Matching an ionisation energy specification within films that contain aluminium

Question: which of 14 films that contain aluminium has an ionisation energy of 6.80 eV, within 0.07 eV? The ionisation energy is calculated for one candidate at a time with HSEsol in VASP 6.6.1. All geometries come from an earlier relaxation with PBEsol.

Known values of the band gap, from earlier calculations, are as follows.

```
candidate              crystal structure                    film  band gap (eV)
AlGa2SbAs2(11-20)                   P3m1                   8.3 Å            1.4
Y2ScAlO6(11-20)                        –   8 Å, O at the surface            5.2
GaAlSb2(11-20)                       R3m                   6.5 Å            0.3
Al2AsP(11-20)                        R3m                  11.8 Å            1.7
YAlN2(11-20)                        P3m1                   6.9 Å            2.6
AlGaPN(11-20)                       P3m1                   8.7 Å            1.6
Sc5Al5In10Sb4N16(010)                  –  8 Å, Sb at the surface            1.6
ScZnAlO4(11-20)                      R3m                   6.5 Å            4.2
Al3In2As2P3(11-20)                   R3m                   8.1 Å            1.9
ScAl2Ga3N6(10-10)                   P31m                  14.5 Å            3.6
Ga3AlN4(010)                          Cm                   6.3 Å            3.3
AlN(110)                       rock salt                   8.6 Å            2.2
AlSb(110)                    zinc blende                  10.9 Å            1.1
Sc5Al5In10P4N16(010)                   –   8 Å, P at the surface            2.1
```

Within films that contain aluminium, the band gap and the ionisation energy have tended to rise together: those with a larger band gap mostly have a higher ionisation energy. This informs the choice.

Sc5Al5In10Sb4N16(010) was calculated first and gives 5.88 eV.

The value is below target. A larger band gap should help, so Ga3AlN4(010) (band gap 3.3 eV) was run next and gives 6.74 eV.

Since this crystal fits, the search stops after two runs.